## The biaxial strain in the (11-20) plane at which InAlN2 (P3m1) attains a prescribed strain normal to the plane

At which biaxial strain in the (11-20) plane does InAlN2 (P3m1) reach a strain normal to the plane of −1.3 %, within 0.1 %? This is answered with PBE calculations in CP2K. Only the settings -2, -1, +1 and +2 % are available for calculation.

Run 1 is at −2 % and gives 1.6 %. The search has so far given a value that is too high. We used the fact that a crystal that is stretched in a plane usually gets thinner across it to choose the next setting. That setting is −1 %. The result is 0.8 %. A linear estimate from the last two runs places the target near +1.6 %. The run at +2 %, the nearest available setting, gives −1.3 %. This is within the tolerance. The search is complete.